The aim is to find which of 9 crystals of space group C2/m has a volume per atom of 8.68 Å³, to within 0.60 Å³. The volume per atom is calculated for one candidate at a time with PBEsol in GPAW 26.7.0. The mean atomic mass is already known for every candidate and is listed below.

```
candidate   mean atomic mass (u)
Mg3BiAs                       71
MnZnSe2                       70
Sn2Pb3Se5                    125
Ge4SnSe4S                     76
NaLiY2Se4                     65
Co3Pd2PtO6                    57
Cr2WB3                        53
AlInSe3                       76
MnAl2B6                       19
```

In earlier work on crystals of space group C2/m, those with a higher mean atomic mass were mostly found to have a larger volume per atom. Candidates are picked with this in mind.

A first calculation, for Sn2Pb3Se5, returns 27.48 Å³.

This is too high, so a crystal with a lower mean atomic mass comes next: Co3Pd2PtO6, whose mean atomic mass is 57 u. It gives 10.16 Å³.

A straight line through the two most recent results gives an estimated mean atomic mass of 51 u for the target. Cr2WB3, whose mean atomic mass of 53 u is the nearest available, gives 8.95 Å³.

This meets the target of 8.68 Å³ to within tolerance, and the search among the crystals ends.